The aim here is to find the pressure at which the density of Y2InN3 (P-3m1) reaches 6.85 g/cm³, within 0.03 g/cm³. This is done with calculations using PBE+D3(BJ)-ATM in the unnamed code. It should be kept in mind that runs are possible only at 0, 5, 10 and 15 GPa.

Starting at 0 GPa, the calculated value is 6.68 g/cm³.

At this stage the value is too low. Since pressure raises the density, the search moved to 10 GPa, and the calculation there gave 7.05 g/cm³.

The last two results suggest, using a straight line, that the target lies at about 4.6 GPa. The run at 5 GPa, the nearest available setting, gives 6.87 g/cm³.

This result is close enough to the target of 6.85 g/cm³, and the search stops after three runs.